The goal here is to find the biaxial strain in the (0001) plane at which ScGa2InO6 (R3) has a minimum direct gap of 3.685 eV, within 0.020 eV. We answer this with r2SCAN, using the unnamed plane-wave code. You may choose only among -3, -2, -1 and 0 %, since no other settings can be run.

At -2 %, the first run gives a value of 3.804 eV. We are above the target, but one run cannot tell us the direction. A second run at -1 % gives 3.729 eV.

The last two runs define a straight line, which crosses the target at about -0.4 %. At 0 %, the nearest available setting, the result is 3.634 eV. No available setting meets the tolerance. The neighbouring settings -1 % and 0 % give results on either side of 3.685 eV, and of these -1 % comes closest with 3.729 eV. Interpolating linearly between them, the target would be reached at about -0.5 %.